# Search for a specified minimum direct gap among crystals that contain nitrogen

Which of 8 crystals that contain nitrogen has a minimum direct gap of 1.546 eV, to within 0.050 eV? To answer this, the minimum direct gap is calculated for individual candidates in turn, using PBE+D2 in Quantum ESPRESSO 7.5. The geometries were taken from an earlier relaxation with r2SCAN.

Known values of the mean atomic mass for the candidates are as follows.

| candidate | structure | mean atomic mass (u) |
|---|---|---|
| In2BN3 | P6_3mc | 47.08 |
| Li4HN | I4_1/a | 7.13 |
| NaSnN | P6_3mc | 51.90 |
| LiSnN | P6_3mc | 46.55 |
| Sc2BN3 | P6_3mc | 23.79 |
| Al2InN3 | Cmc2_1 | 35.13 |
| Al2BN3 | P6_3mc | 17.80 |
| SiGe5N8 | Pm | 35.95 |

Among crystals that contain nitrogen, a higher mean atomic mass has in earlier results mostly gone with a smaller minimum direct gap. The choice of candidates is guided accordingly. The first candidate is Li4HN, whose minimum direct gap comes out as 2.424 eV. To lower the result, the next crystal has a higher mean atomic mass: Sc2BN3, at 23.79 u. Its calculation gives 2.462 eV. Against the expected tendency, Sc2BN3 gives a result further from the target. The mean atomic mass evidently does not determine the outcome on its own, and the search proceeds. To lower the result, the next crystal has a higher mean atomic mass: Al2InN3, at 35.13 u. Its calculation gives 1.576 eV. The crystal sought has thus been found after three runs.